We look for the pressure at which InCuSn (P4mm) has a mean nearest-neighbour distance of 2.864 Å (to within 0.002 Å), using SCAN in VASP. Runs can be performed at 0, 1, 2 and 4 GPa, but not at any intermediate setting.

Our first run is at 0 GPa and gives 2.879 Å.

So far the value is too high. We know that pressure usually brings the atoms closer together, so the search continues with 1 GPa and obtains 2.870 Å.

The last two runs suggest, on a straight line, a setting of about 1.7 GPa. We use 2 GPa and get 2.863 Å.

The result falls within the tolerance, and no further runs are needed.